Among 8 crystals of space group P4/mbm that contain carbon, I search for a lattice parameter a of 5.3802 Å within 0.0400 Å, using r2SCAN in VASP for one candidate after another. Below, the candidates are listed with their known mean atomic mass.

| candidate | mean atomic mass (u) |
|---|---|
| LaB2C2 | 36.9 |
| Nb3C2 | 60.5 |
| LuB2C2 | 44.1 |
| YB2C2 | 26.9 |
| Hf3C2 | 111.9 |
| ScB2C2 | 18.1 |
| Mo3C2 | 62.4 |
| Pb2CBr2O3 | 79.3 |

My choice was guided by earlier results for crystals of space group P4/mbm that contain carbon. In these, a higher mean atomic mass mostly comes with a larger lattice parameter a.

1. I start with Hf3C2, whose lattice parameter a comes out at 6.4085 Å.
2. Too high, so next comes Pb2CBr2O3 with a lower mean atomic mass of 79.3 u, giving 8.3668 Å.
3. The result for Pb2CBr2O3 moved away from the target, against the rule of thumb, so the mean atomic mass is not all that counts. I continue the search. To bring the value down, I pick YB2C2, with a lower mean atomic mass (26.9 u), and get 5.3358 Å.
4. The last two results, joined by a straight line, suggest a mean atomic mass of about 27.7 u. I take LaB2C2 (36.9 u) as the nearest candidate left and get 5.3932 Å.

So this crystal is the one I was looking for, found after four runs.